Films with (001) faces that contain nitrogen: picking a crystal by its density of states near the Fermi level

Find one of 10 films with (001) faces that contain nitrogen whose density of states near the Fermi level is 0.559 states/eV per atom, within 0.010 states/eV per atom. You compute the candidates one after another using PBEsol in the unnamed plane-wave code. The table below lists the mean nearest-neighbour distance of each candidate, taken from earlier calculations.

| candidate | crystal structure | film | mean nearest-neighbour distance (Å) |
|---|---|---|---|
| Ti2CrN3(001) | Immm | 13.1 Å | 2.03 |
| Ti2N(001) | rutile | 4.5 Å | 1.95 |
| ZrTi4N5(001) | I4/m | 8.6 Å | 2.03 |
| Th3Y2N5(001) | – | 13 Å, Y at the surface | 2.36 |
| Ta4N5(001) | I4/m | 8.5 Å | 2.05 |
| LaNiBN(001) | P4/nmm | 7.4 Å | 1.91 |
| HfN(001) | rock salt | 4.5 Å | 2.22 |
| Th3La2N5(001) | – | 13 Å, La at the surface | 2.44 |
| Ti2CN(001) | Pmmn | 12.0 Å | 2.08 |
| ZrN(001) | rock salt | 13.7 Å | 2.22 |

Earlier results for films with (001) faces that contain nitrogen show that a larger mean nearest-neighbour distance mostly goes with a lower density of states near the Fermi level. We use this to choose the next candidate.

1. You start with Th3La2N5(001), which gives 0.319 states/eV per atom.
2. That is too low, so the next candidate has a smaller mean nearest-neighbour distance: HfN(001), with 2.22 Å. It gives 0.472 states/eV per atom.
3. From a linear estimate, the target sits at a mean nearest-neighbour distance of about 2.09 Å. Ti2CN(001), with 2.08 Å, is the nearest candidate left and gives 0.307 states/eV per atom.
4. Contrary to the rule, Ti2CN(001) moves away from the target. So the mean nearest-neighbour distance is only part of the picture, and the search goes on. Since the value falls short of the target, LaNiBN(001) comes next, with a smaller mean nearest-neighbour distance of 1.91 Å. It gives 0.560 states/eV per atom.

LaNiBN(001) yields 0.560 states/eV per atom and meets the target. This takes four runs in total.